Which of 11 crystals of space group R-3 has a transverse speed of sound of 2.79 km/s, within 0.10 km/s? To find out, I calculated the transverse speed of sound of the candidates one at a time with PET-OMAD-S in UPET 0.3.1. As a starting point, here are the volumes per atom of the candidates from earlier calculations.

\begin{tabular}{lr}
\hline
candidate & volume per atom (Å³) \\
\hline
Li6InAuS4 & 17.92 \\
Li2WGeO6 & 9.54 \\
SnPb6S7 & 25.42 \\
MgGeO3 & 9.79 \\
GaInF6 & 13.38 \\
ZrCu2WO6 & 11.11 \\
LiW6Se8 & 19.93 \\
HfAg2MoO6 & 11.95 \\
Pd3PtAs8 & 17.94 \\
Mg6WSO12 & 10.16 \\
LiPF6 & 11.35 \\
\hline
\end{tabular}

Earlier results for crystals of space group R-3 show that those with a larger volume per atom mostly have a lower transverse speed of sound. I used this to guide the choice of candidates.

The first candidate was SnPb6S7, for which the transverse speed of sound came out as 1.85 km/s.

This value is too low. A smaller volume per atom was called for, so I chose LiW6Se8, at 19.93 Å³, which gave 1.62 km/s.

The value for LiW6Se8 departed from the target rather than approaching it. The volume per atom therefore cannot be all that matters, but the search continued. As the value was too low, I moved to GaInF6, whose volume per atom of 13.38 Å³ is smaller. It gave 2.48 km/s.

From a linear estimate through the last two results, a volume per atom of about 11.02 Å³ would be needed. The nearest candidate left was ZrCu2WO6, at 11.11 Å³, giving 3.10 km/s.

A straight line through the last two results puts the target at a volume per atom of about 12.25 Å³. Of the candidates left, HfAg2MoO6 comes nearest, at 11.95 Å³, and it gave 2.80 km/s.

This crystal is therefore the one sought, found after five runs.